**Biaxial strain in the (001) plane and the density of BaSrRu2O6 (P4/mmm)**

This section determines the biaxial strain in the (001) plane at which the density of BaSrRu2O6 (P4/mmm) reaches 6.782 g/cm³, within 0.020 g/cm³, using SevenNet-l3i5 calculations in SevenNet. Calculations are available only at the settings -4.5, -3, -1.5 and 0 %.

A first calculation at 0 % yields 6.666 g/cm³.
It is known that stretching a crystal usually lowers its density. As the result so far is too low, the search moves to -3 %, where the value is 6.905 g/cm³.
A straight line through the last two runs reaches the target at about -1.5 %. The nearest available setting is -1.5 %, which gives 6.778 g/cm³.
This is within the tolerance, and the search ends after three runs.